**Biaxial strain in the (0001) plane and the band gap of ScAgSe2 (P-3m1)**

Target: a band gap of 1.678 eV ± 0.010 eV for ScAgSe2 (P-3m1). Setting varied: biaxial strain in the (0001) plane. Method: GLLB-SC in GPAW. The structures had been relaxed with PBEsol before these calculations. Runs are available only at -0.75, 0, +0.75 and +1.5 %.

The first run, at +0.75 %, gives 1.590 eV. This is too low, and one run does not show which way to go, so a second run is made at 0 %. It gives 1.496 eV. A linear estimate from the last two runs puts the target near +1.45 %. The closest setting available is +1.5 %, and it yields 1.680 eV. The value falls inside the tolerance, and the search ends here.